We looked for the biaxial strain in the (001) plane that brings the mean nearest-neighbour distance of ZrNbPb2O6 (Fm-3m) to 2.198 Å, with a tolerance of 0.001 Å, using PBEsol in VASP. Only the settings 0, +0.8, +1.6 and +2.4 % were possible for the runs.

At +1.6 %, the result is 2.195 Å.

Since stretching a crystal usually moves its atoms apart and our value was too low, it made sense to try +2.4 % next. That run gave 2.198 Å. We stopped here, since this result is within the tolerance. In total the search took two runs.